Here the aim is to find, among 11 films that contain oxygen, one with an ionisation energy of 6.6 eV, within 0.1 eV. The calculations use r2SCAN in VASP and cover one candidate at a time. The geometry of each crystal was relaxed beforehand, using PBEsol.

For each candidate, the band gap is already known from earlier calculations. The following table gives these values.

```
candidate	crystal structure	film	band gap (eV)
ZrTiO4(001)	C2/m	14.5 Å	3.4
Mg4Sb2O(001)	I4/mmm	21.6 Å	0.1
Cd2As2SeO6(110)	–	11 Å, Se at the surface	2.1
Ca3Mo3S4O8(001)	–	8 Å, S at the surface	1.9
MgTa2O6(001)	P4_2/mnm	18.4 Å	3.2
BaSrTiO4(100)	I4mm	9.8 Å	2.1
In2O3(0001)	R-3c	14.6 Å	1.8
CO2(0001)	P3_121	6.1 Å	5.7
Ti3S2O4(001)	–	7 Å, S at the surface	1.3
BeO(10-10)	wurtzite	18.7 Å	6.5
Sc2TeSeO(11-20)	R3m	5.5 Å	1.7
```

Earlier work on films that contain oxygen gives a rule. A larger band gap mostly means a higher ionisation energy. The search follows this rule. The first calculation is for Mg4Sb2O(001). Its ionisation energy is 4.4 eV. This is too low. So the next candidate should have a larger band gap. It is MgTa2O6(001), with a band gap of 3.2 eV. It gives 7.8 eV. Since this is too high, In2O3(0001) is chosen next. Its band gap, 1.8 eV, is smaller. It gives 6.6 eV. This crystal fits. Three runs were made in all.